**Selection by defect formation energy among silicon interstitials**

This entry records a search among 12 silicon interstitials for one with a defect formation energy of 4.12 eV, to within 0.10 eV. Candidates are calculated one after another using PET-MAD-S 1.6 in UPET. From previous calculations, the following values of the maximum shift of a host atom are known for the candidates.

| candidate | crystal structure | defect | max. shift of a host atom (Å) |
|---|---|---|---|
| LaRuSi | P4/nmm | Si interstitial, cell of 25 atoms | 0.555 |
| PtSi | Pnma | Si interstitial, cell of 33 atoms | 0.334 |
| SiGeS4 | I-4 | Si interstitial, cell of 31 atoms | 1.823 |
| SiGeO4 | C222_1 | Si interstitial, cell of 25 atoms | 0.868 |
| Pt4Si3Ge | Pmc2_1 | Si interstitial, cell of 33 atoms | 1.746 |
| TaSi4C5 | P3m1 | Si interstitial, cell of 41 atoms | 0.251 |
| SiPb6O8 | P6_3mc | Si interstitial, cell of 31 atoms | 0.905 |
| HfSi | Pnma | Si interstitial, cell of 33 atoms | 0.318 |
| Si4GeC3 | P-43m | Si interstitial, cell of 65 atoms | 1.872 |
| LaYSi | I4/mmm | Si interstitial, cell of 31 atoms | 1.790 |
| Zr3HfSi4S4 | I4mm | Si interstitial, cell of 25 atoms | 0.205 |
| Hf2PtIrSi2 | Pmc2_1 | Si interstitial, cell of 25 atoms | 0.419 |

Previous results for silicon interstitials point to an opposing tendency, namely that a larger maximum shift of a host atom mostly accompanies a lower defect formation energy. This informs the choice.

For the Si interstitial in LaRuSi, the first candidate, the calculation gave 1.27 eV. The result falls short of the target. The next candidate is therefore the Si interstitial in Zr3HfSi4S4, whose maximum shift of a host atom is smaller at 0.205 Å. Its result was 4.39 eV. The straight line through the two latest results met the target at a maximum shift of a host atom of about 0.235 Å, and the Si interstitial in TaSi4C5, at 0.251 Å, was the nearest candidate left. It gave 4.12 eV. The result matches the target of 4.12 eV, so this is the crystal that was looked for. The search took three runs.